**Picking a crystal with a set Fermi velocity from crystals of space group R-3m that contain carbon**

To find a crystal among 13 crystals of space group R-3m that contain carbon with a Fermi velocity of 5.09 ×10⁵ m/s (within 0.10 ×10⁵ m/s), I calculated candidates one at a time using PBE in GPAW. For the structures themselves, a prior relaxation with PBEsol was used. For all candidates, the mean atomic mass is known beforehand:

```
candidate,mean atomic mass (u)
In2CS,68.4
TiVC2,30.7
Zr2SiC,55.6
TiCrC2,31.0
TaCrC2,64.2
TaSiC2,58.3
Tl2CS,113.2
Ti2SiC,34.0
Nb2SiC,56.5
ZrTaC2,74.0
TiSnC2,47.6
Ti2CO,30.9
LuNbC2,73.0
```

To pick the next candidate, it helps that earlier results for crystals of space group R-3m that contain carbon show the Fermi velocity mostly rising with the mean atomic mass: a higher mean atomic mass tends to mean a higher Fermi velocity.

I began with Tl2CS and got a Fermi velocity of 6.12 ×10⁵ m/s. That is too high, so a crystal with a lower mean atomic mass comes next: ZrTaC2, whose mean atomic mass is 74.0 u. It gives 7.30 ×10⁵ m/s. Against expectation, ZrTaC2 lands further from the target, which shows that mean atomic mass isn't the only factor. To bring the value down, Ti2CO is next, as its mean atomic mass is lower (30.9 u). The result is 4.85 ×10⁵ m/s. Drawing a straight line through the last two points, the target sits near a mean atomic mass of 35.1 u. The closest remaining candidate is Ti2SiC at 34.0 u, which gives 4.09 ×10⁵ m/s. That moved away from the target for Ti2SiC, so the rule based on mean atomic mass clearly has limits. To bring the value up, Zr2SiC is next, as its mean atomic mass is higher (55.6 u). The result is 5.77 ×10⁵ m/s. A straight line through the last two results puts the target at a mean atomic mass of about 46.9 u. Of those left, TiSnC2 comes nearest (47.6 u), and it gives 5.03 ×10⁵ m/s. This crystal matches 5.09 ×10⁵ m/s within tolerance, which ends the search.